**Search over the share of Sb replaced by As for a target Debye temperature in GaIn4Sb5 (Imm2)**

Objective: the share of Sb replaced by As at which GaIn4Sb5 (Imm2) has a Debye temperature of 219.47 K, to within 1.00 K. Method: MACE-MPA-0+D3(BJ) as implemented in MACE 0.3.16. Calculations are available only at the following settings: 40, 60, 80 and 100 %.

The first setting, 100 %, yields 222.21 K.

With the first result, obtained at the end of the range, exceeding the target, the remaining candidates all lie on one side. 80 % follows and yields 214.97 K. The search terminates with no qualifying setting. Between the neighbouring settings 80 % and 100 % the result crosses the target of 219.47 K, but both values miss it by more than the tolerance. 100 % comes closest with 222.21 K, and linear interpolation locates the target at roughly 92 %.